Sought: the share of Zn replaced by Be at which ZnS (zinc blende) has a longitudinal speed of sound of 7.2 km/s, within 0.2 km/s. Calculated with PET-OMAD-S in UPET 0.3.1. Runs are possible only at the following settings: 0, 25, 50, 75 and 100 %.

Starting at 100 % gives 8.5 km/s. Because the first run, at the end of the range, already came out too high, the search moves to the remaining side and continues with 75 %: 7.3 km/s. The result is within the tolerance, and the search stops.